Finding the pressure at which WMoSeS3 (P3m1) reaches a target mean nearest-neighbour distance

For WMoSeS3 (P3m1), the pressure is varied until the mean nearest-neighbour distance comes to 2.427 Å, within 0.001 Å. The calculations use rev-vdW-DF2 in CP2K 2026.2. No settings other than 0, 1, 2 and 3 GPa can be run.

Starting at 0 GPa gives 2.438 Å. The search moves to 1 GPa, because the value is too high and pressure usually brings the atoms closer together. At 1 GPa the result is 2.434 Å. The last two results, joined by a straight line, reach the target at about 2.8 GPa. At 3 GPa, the nearest available setting, the result is 2.427 Å. This matches the target within tolerance. Three runs in total.